## Matching a required volume per atom within a set of crystals that contain vanadium

The aim is to find, among 10 crystals that contain vanadium, one with a volume per atom of 14.40 Å³ to within 0.30 Å³. I compute the volume per atom for one candidate at a time using PBE in CP2K.

I use the known mean atomic mass of the candidates, given below, to guide the search.

| candidate | structure | mean atomic mass (u) |
|---|---|---|
| ZrVMo2 | P2/m | 84 |
| ZrNb2V3N6 | P3m1 | 43 |
| VWC2 | Pmm2 | 65 |
| TiVC2 | P4/mmm | 31 |
| ZrTiTaV | Pmm2 | 93 |
| HfVCN | R3m | 64 |
| VGa2 | P6/mmm | 63 |
| TaVSi2 | Immm | 72 |
| VMo3 | Cmmm | 85 |
| VCo2PdSi2 | P2_1/m | 55 |

I guide the selection by a trend seen in earlier results for crystals that contain vanadium: a higher mean atomic mass mostly comes with a larger volume per atom.

A first calculation for VCo2PdSi2 yields 12.35 Å³.

The value lies below the target, so I select VWC2, with a higher mean atomic mass of 65 u. I find 9.92 Å³.

With VWC2, the value moved away from the target. Evidently the mean atomic mass is not the only factor at play. With the result below the target, I move to ZrTiTaV, whose mean atomic mass of 93 u is higher. The calculation gives 17.85 Å³.

Drawing a straight line through the two most recent results, I place the target at a mean atomic mass of about 81 u. Among those left, ZrVMo2 (84 u) lies nearest and gives 16.52 Å³.

From a linear estimate based on the last two results, I expect the target near a mean atomic mass of 70 u. The nearest remaining candidate is TaVSi2, at 72 u, which yields 14.46 Å³.

The value agrees with 14.40 Å³ within the tolerance, so this crystal is the answer to the search.